### Ni3B (Pnma): finding the pressure that gives the wanted lattice parameter a

The task: find the pressure at which Ni3B (Pnma) has a lattice parameter a of 5.1153 Å, within 0.0040 Å. We use PBEsol in Quantum ESPRESSO 7.5 for each run. Pick from 0, 3, 6 and 12 GPa. Those are the only settings we can run.

At 0 GPa, the first run gives 5.1354 Å.
The last value was too high. Since pressure usually shortens the lattice parameters, the right move is toward 3 GPa. The result there is 5.1160 Å.
That is within the tolerance, so the search stops here.